Crystals of four elements screened for minimum direct gap

Which of 12 crystals of four elements has a minimum direct gap of 0.55 eV, within 0.05 eV? The minimum direct gap is calculated with HSE06 in VASP, one candidate at a time. Before these calculations, the structures had been relaxed with PBE+D3(BJ).

The mean atomic mass is known for every candidate. It is given below:

| candidate | structure | mean atomic mass (u) |
|---|---|---|
| W3MoTe3Se5 | Pm | 119 |
| CuBiSbCl | P3m1 | 107 |
| ZnCdTeSe | Pmm2 | 96 |
| Zn3CdSn2O6 | Pmm2 | 53 |
| ZrSn2Se2S4 | P3m1 | 68 |
| Bi4TeSe4O | Cm | 130 |
| Bi2Sb2Te3Se3 | Pm | 128 |
| VInN2Cl2 | Cm | 44 |
| PtSnSe2S2 | Pm | 89 |
| ZnHgAsI | P3m1 | 117 |
| Ti2Sn2SeS7 | P3m1 | 53 |
| W2MoSe3S3 | Cm | 89 |

For crystals of four elements, mean atomic mass and minimum direct gap mostly move in opposite directions in earlier results. A higher mean atomic mass thus points to a smaller minimum direct gap. This rule is limited to crystals of four elements.

1. The search begins with W2MoSe3S3. The result is 1.83 eV.
2. Since the result is too high, the next choice is Bi4TeSe4O, with a higher mean atomic mass of 130 u. The calculation gives 0.56 eV.

This crystal is the one we were looking for. The search ends after two runs.